The task is to pick, from 13 crystals of three elements, one with a mean nearest-neighbour distance of 2.470 Å, allowing 0.030 Å either way. The mean nearest-neighbour distance of each candidate is calculated with PBEsol in VASP 6.6.1, one at a time.

For each candidate we already know the mean atomic mass, as the following table shows.

| candidate | structure | mean atomic mass (u) |
|---|---|---|
| Nb2SiS | P6_3/mmc | 61 |
| Si5Ge3Sn2 | Cm | 60 |
| ZnCoF4 | Cmmm | 33 |
| GaInS3 | R-3 | 56 |
| Fe2CoNi | P3m1 | 57 |
| Ni2CuAg | F-43m | 72 |
| CdSnO2 | I4mm | 66 |
| Ca2Zn3O5 | R3m | 36 |
| Ga4In3Sb7 | R3m | 105 |
| MnFeNi2 | P4/mmm | 57 |
| CoRuMo4 | R-3m | 91 |
| LaRh2Ge2 | I4/mmm | 98 |
| Al3InAg2 | Fmm2 | 69 |

Earlier results for crystals of three elements show that those with a higher mean atomic mass mostly have a larger mean nearest-neighbour distance. We used this to guide our choice of candidates.

1. We start with GaInS3. Its mean nearest-neighbour distance is 2.437 Å.
2. This is too low, so we next take a crystal with a higher mean atomic mass: Si5Ge3Sn2, whose mean atomic mass is 60 u. It gives 2.421 Å.
3. Against the rule of thumb, Si5Ge3Sn2 takes us further from the target. The mean atomic mass is clearly not the whole story, but the search goes on. We need to bring the value up, so the next crystal should have a higher mean atomic mass. We pick CdSnO2 (66 u) and get 2.167 Å.
4. The result for CdSnO2 does not fit the rule of thumb, since it lies further from the target than before. More than the mean atomic mass must play a part, so we keep searching. Since we are below the target, we look for a higher mean atomic mass. For CoRuMo4 it is 91 u, and the result is 2.470 Å.

With this result the crystal meets the requirement, and the search stops.